The biaxial strain in the (0001) plane at which LuTlPI (R3m) reaches a target volume per atom

Which biaxial strain in the (0001) plane gives LuTlPI (R3m) a volume per atom of 29.686 Å³, within 0.090 Å³? We address this with PBE+D3(BJ) calculations in GPAW. Calculations are available only at -3.6, -2.4, -1.2 and 0 %.

The initial setting is 0 %. It yields 29.928 Å³. The result to date is too high. The next step follows from the fact that stretching a crystal usually gives it more volume. Setting −2.4 % gives 28.994 Å³. The values at −2.4 % and 0 % lie on either side of the target. A run at −1.2 % in between yields 29.476 Å³. No available setting meets the target. The neighbouring settings −1.2 % and 0 % bracket 29.686 Å³, but both miss the tolerance. −1.2 % comes closest and gives 29.476 Å³. A straight line between the two results crosses the target near −0.6 %.

The following table records each run in the sequence in which it was carried out.

```
strain (%),volume per atom (Å³)
0,29.928
-2.4,28.994
-1.2,29.476
```